Among 9 crystals of three elements, one with a bulk modulus of 67 GPa, within 4 GPa, is wanted. The calculations are done with WC in SIESTA, candidate by candidate. The volume per atom of each candidate is known from earlier calculations and is listed below.

| candidate | volume per atom (Å³) |
|---|---|
| ZnCd3S4 (P-43m) | 23.496 |
| ZnPbS2 (R-3m) | 20.524 |
| Y2GaN3 (I4/mmm) | 13.236 |
| Pb2SeS (P4/mmm) | 27.687 |
| Pb4Se3S (Pm-3m) | 28.372 |
| AlInS3 (R3c) | 19.617 |
| Mg5Cd3Se8 (P222) | 27.040 |
| ZrTaC2 (P4/mmm) | 11.809 |
| Sn3TeSe2 (Immm) | 28.712 |

We can narrow the search with a trend seen in earlier results for crystals of three elements: those with a larger volume per atom mostly have a lower bulk modulus. A first calculation for Pb2SeS gives 56 GPa. The value lies below the target. We therefore choose a crystal with a smaller volume per atom, namely Mg5Cd3Se8 (27.040 Å³), which gives 53 GPa. For Mg5Cd3Se8, the value moved away from the target, contrary to the rule of thumb. This shows that the volume per atom does not decide everything, and we continue. Since the result is below the target, we look for a smaller volume per atom. ZnCd3S4, at 23.496 Å³, gives 68 GPa. That is close enough to 67 GPa, and the search among the crystals is complete.